### Finding the pressure that gives AlCoCu (Pm) the mean nearest-neighbour distance we want

Which pressure gives AlCoCu (Pm) a mean nearest-neighbour distance of 2.339 Å, to within 0.002 Å? We find out by calculating with SevenNet-l3i5 in SevenNet. The settings we can actually compute are 0, 2.5, 5 and 7.5 GPa, and that is the full list.

Our first try is at 0 GPa, and it comes out at 2.374 Å. Right now we are too high. Here the physics helps: pressure usually brings the atoms closer together. That points us to 5 GPa, which gives 2.350 Å.

A straight line through our last two results says about 7.3 GPa. We pick 7.5 GPa, the setting nearest to it, and get 2.338 Å. Close enough: the result sits within the tolerance, so the search ends here.